Screening crystals of space group P3m1 by elastic constant C13

Which of 12 crystals of space group P3m1 has an elastic constant C13 of 94.9 GPa, within 3.0 GPa? The elastic constant C13 is calculated with PBE in VASP, one candidate at a time.

Earlier calculations give the mean nearest-neighbour distance of each candidate:

| candidate | mean nearest-neighbour distance (Å) |
|---|---|
| TiAlIr | 2.674 |
| Mg3Cd3SeS5 | 2.517 |
| Zn2CdS3 | 2.387 |
| CsAu3AsCl | 2.665 |
| YScGaN3 | 2.265 |
| ScAlIn2N4 | 2.053 |
| Hg4TeSe2S | 2.694 |
| In2CO | 2.212 |
| In2AsP | 2.610 |
| Al4Sb3As | 2.615 |
| MgMnO2 | 2.014 |
| TaVC | 2.097 |

Earlier results for crystals of space group P3m1 show that those with a larger mean nearest-neighbour distance mostly have a lower elastic constant C13. This guides the choice of the next candidate.

First comes Hg4TeSe2S, whose elastic constant C13 is 27.4 GPa. The value falls short of the target. A crystal with a smaller mean nearest-neighbour distance is next, YScGaN3 with 2.265 Å, and it gives 88.4 GPa. From a straight line through the two latest results, the target lies at a mean nearest-neighbour distance of roughly 2.219 Å. We take In2CO, with 2.212 Å, and obtain 66.6 GPa. The rule of thumb fails for In2CO, whose result moved away from the target. The mean nearest-neighbour distance is therefore not the only thing that counts. Because the last result is too low, the next choice is ScAlIn2N4, a crystal with a smaller mean nearest-neighbour distance (2.053 Å). It gives 96.2 GPa. That meets the tolerance. The search ends here after four runs.